**Adjusting the strain along [0001] under uniaxial stress to obtain a chosen maximum zone-centre phonon frequency without LO shift for Al3Pt2 (P-3m1)**

To find out at which strain along [0001] under uniaxial stress the maximum zone-centre phonon frequency without LO shift of Al3Pt2 (P-3m1) equals 428.9 cm⁻¹ to within 5.0 cm⁻¹, a series of MEAM calculations was run in LAMMPS 22 Jul 2025. Only the settings -2.4, -1.2, 0, +1.2 and +2.4 % were available for the runs.

Starting at 0 %, the calculation returns 456.7 cm⁻¹. This is too high, and one run alone does not show which way to go, so a second run was made at -1.2 %, which gives 481.9 cm⁻¹. The last two runs give a straight line that meets the target at roughly +1.3 %, and the run at the closest available setting, +1.2 %, gives 431.6 cm⁻¹. This value is sufficiently close to the target, and so no further runs were needed.